We look for a crystal with a Fermi velocity of 8.08 ×10⁵ m/s, within 0.20 ×10⁵ m/s, among 12 crystals of space group P-6m2. Candidates are calculated one at a time with revPBE, using SIESTA 5.4.2. All calculations used structures that had been relaxed beforehand with PBEsol.

The known mean atomic mass of all candidates is listed below.

```
candidate,mean atomic mass (u)
Be3Sn,36.4
VSnH,56.9
Be3Al,13.5
Ta2AsP,116.9
Be3In,35.5
TaNbP2,84.0
NiCu3,62.3
HfWN2,97.6
CrWN2,66.0
HfMoN2,75.6
In2CoCu,88.0
NiAg3,95.6
```

For crystals of space group P-6m2, earlier results indicate that the Fermi velocity is mostly lower where the mean atomic mass is higher. The choice of candidates follows this trend. The first candidate is TaNbP2, and its Fermi velocity comes out at 3.67 ×10⁵ m/s. This is too low, so the next candidate has a lower mean atomic mass: Be3In, whose mean atomic mass is 35.5 u. It gives 7.95 ×10⁵ m/s. This is the crystal the search was looking for.